Identifying a crystal with a given maximum zone-centre phonon frequency without LO shift among crystals of space group P-4m2

Objective: one of 11 crystals of space group P-4m2 with a maximum zone-centre phonon frequency without LO shift of 202.4 cm⁻¹, to within 20.0 cm⁻¹. Method: MACE-MPA-0 in MACE, one candidate per run. The mean atomic mass of each candidate is known beforehand and listed below.

\begin{tabular}{lr}
\hline
candidate & mean atomic mass (u) \\
\hline
Fe3Co2Pd7 & 86 \\
ZnHgTeS & 106 \\
Cr3Ga2Fe3C2 & 49 \\
MgZn2CdTe4 & 97 \\
Co3Ni3PtW & 91 \\
HfSi3C4 & 39 \\
LiTlSnAs2 & 96 \\
Al2Ni2CuPt & 72 \\
Zr3HfO8 & 48 \\
AlGaBi2 & 129 \\
HgPbS2 & 118 \\
\hline
\end{tabular}

Earlier results for crystals of space group P-4m2 show that a higher mean atomic mass mostly accompanies a lower maximum zone-centre phonon frequency without LO shift. This trend guides the choice of candidates.

The search starts with MgZn2CdTe4: 257.6 cm⁻¹. This is above the target, so the next candidate has a higher mean atomic mass: ZnHgTeS, with a mean atomic mass of 106 u. It gives 247.8 cm⁻¹. Since the result is too high, the next candidate has a higher mean atomic mass. HgPbS2, with 118 u, gives 216.8 cm⁻¹. The crystal therefore matches the target of 202.4 cm⁻¹ within tolerance, after three runs.